### Band gap of Ge3SnSe4 (Pm) as a function of biaxial strain in the (001) plane

This entry determines the biaxial strain in the (001) plane at which the band gap of Ge3SnSe4 (Pm) reaches 0.788 eV, within 0.010 eV, using rev-vdW-DF2 calculations in Quantum ESPRESSO 7.5. The data cover the settings -1.5, 0, +1.5 and +3 % and no others.

Starting at +3 % yields 0.814 eV. Too high a value at the very first setting, which lies at one end of the range, leaves settings on one side only. Of these, +1.5 % is tried next and gives 0.788 eV. That result meets the target of 0.788 eV within the tolerance, so no further runs are needed.